Finding the biaxial strain in the (0001) plane at which YScB2O6 (R-3) reaches a wanted mean nearest-neighbour distance

We look for the biaxial strain in the (0001) plane at which YScB2O6 (R-3) has a mean nearest-neighbour distance of 1.5600 Å (to within 0.0007 Å), using PBE in VASP. Runs can be performed at 0, +1, +2 and +3 %, but not at any intermediate setting.

The first calculation, at 0 %, yields 1.5550 Å.

Because stretching a crystal usually moves its atoms apart, a value that is too low points toward +1 %. That run gives 1.5597 Å.

This matches the target of 1.5600 Å within the tolerance, so the search ends.